Which biaxial strain in the (001) plane brings the volume per atom of ScBSe3 (I-4m2) to 20.8 Å³ within 0.1 Å³? PBE runs in CP2K decide it. Runs are possible only at -1.5, 0, +1.5 and +3 %.

The first setting, +1.5 %, gives 21.3 Å³. The value is too high. Since stretching a crystal usually gives it more volume, the next setting is 0 %, which gives 20.8 Å³. That meets the target of 20.8 Å³ within tolerance after two runs. Search complete.